We search 14 crystals that contain hafnium for one whose formation energy equals -3.2307 eV/atom within 0.1000 eV/atom. Each candidate requires a calculation with PBE, carried out in VASP 6.6.1.

For each candidate, the volume per atom has already been calculated. These values are collected in the following table.

\begin{tabular}{lrr}
\hline
candidate & structure & volume per atom (Å³) \\
\hline
Hf2Ti3W3Si8 & Pmm2 & 15.7 \\
HfTaZnPt & P4mm & 17.4 \\
Zr2HfTiO8 & Pmm2 & 11.1 \\
Hf2Sn3O10 & Cmmm & 12.7 \\
Hf4AlGa & P4/nbm & 20.1 \\
HfTi2TaN4 & I-4m2 & 10.5 \\
Sr2HfMnO6 & P4/mmm & 12.9 \\
Hf5CoSn3 & P6\_3/mcm & 20.6 \\
Zr2HfTiN4 & C2 & 11.4 \\
La2Hf2O7 & Fd-3m & 14.3 \\
HfTiO4 & P4/nbm & 10.6 \\
Ba3HfSn2O9 & P4/mmm & 14.7 \\
HfTaV2Si4 & Pmmm & 14.9 \\
Zr2Hf2Cr3Fe5 & P6\_3/mmc & 14.5 \\
\hline
\end{tabular}

In earlier results for crystals that contain hafnium, the volume per atom and the formation energy mostly rise together: a larger volume per atom goes with a higher formation energy. This is used to select the next candidate.

We begin with Ba3HfSn2O9, which gives -2.5803 eV/atom. This is too high, so a crystal with a smaller volume per atom is chosen next: Hf2Sn3O10, with a volume per atom of 12.7 Å³. It gives -2.3913 eV/atom. The result for Hf2Sn3O10 moved away from the target, against the rule of thumb, so the volume per atom is not all that counts. The search continues. Since the value lies above the target, HfTiO4 follows, with its smaller volume per atom of 10.6 Å³. It yields -3.2632 eV/atom. With this value the target of -3.2307 eV/atom is met within the tolerance, and this crystal is taken as the one sought.